Target: a density of 7.84 g/cm³ (tolerance 0.20 g/cm³) for ScS (rock salt), adjusted through the share of Sc replaced by Pb. Method: PET-OMAD-S, UPET. The computed settings are restricted to 0, 25, 50, 75 and 100 %.

A first run was made at 0 %. It gives 3.76 g/cm³. An end setting was used first and its value is too low. Only one side is left to search, and 25 % comes next, with 5.04 g/cm³. From a straight line through the previous two runs, the target is expected at about 80 %. The next run was therefore made at 75 % and gives 6.96 g/cm³. A straight line through the last two runs reaches the target at about 98 %. The nearest available setting is 100 %, which gives 7.72 g/cm³. This is within the tolerance, and the search ends after four runs.